# Searching crystals of space group P3m1 for a target Fermi velocity

The task is to identify which of 11 crystals of space group P3m1 reaches a Fermi velocity of 7.2 ×10⁵ m/s within 0.2 ×10⁵ m/s. Calculations with PBE in GPAW treat one candidate at a time. The mean atomic mass of each candidate is already known and is listed below.

| candidate | mean atomic mass (u) |
|---|---|
| TiMoC | 51.9 |
| InAuPdGe | 122.7 |
| FeRhBiAs | 110.7 |
| InNiAuSn | 122.3 |
| TiMoGe | 72.1 |
| InCuAu | 125.1 |
| NbCrC | 52.3 |
| CoCuPd | 76.3 |
| TiMoSi | 57.3 |
| VTlSnC | 96.5 |
| TiAl2Co | 40.2 |

The choice of candidates is guided by earlier results for crystals of space group P3m1, in which a higher mean atomic mass mostly coincides with a higher Fermi velocity. The calculation for FeRhBiAs, taken first, yields 2.9 ×10⁵ m/s. To raise the value, the next candidate is InCuAu, with a higher mean atomic mass of 125.1 u. Its result is 9.9 ×10⁵ m/s. A straight line through the previous two results reaches the target at a mean atomic mass of about 119.5 u. Calculating InNiAuSn, the closest remaining candidate at 122.3 u, gives 7.3 ×10⁵ m/s. With a value of 7.3 ×10⁵ m/s, InNiAuSn meets the target of 7.2 ×10⁵ m/s. The search took three runs.